The aim is to find the pressure that brings the volume per atom of HfI2F2 (Cmmm) to 30.445 Å³, within 0.100 Å³. This is done by a sequence of calculations with PBE+D3(BJ) in GPAW 26.7.0. The settings open to calculation are restricted to 0, 0.5, 1 and 1.5 GPa.

The first run, at 0 GPa, gives 31.351 Å³.

The value obtained so far is too high. Since pressure lowers the volume per atom, the next run is made at 0.5 GPa, which gives 30.636 Å³.

The target has been approached but not reached, and the next run is accordingly made further on, at 1 GPa. The result is 30.095 Å³.

Between 0.5 GPa and 1 GPa, which are adjacent among the available settings, the result passes through the target of 30.445 Å³. Neither setting, however, gives a value within the tolerance. The nearest value, 30.636 Å³, is found at 0.5 GPa, and a straight line between the two results meets the target at about 0.68 GPa.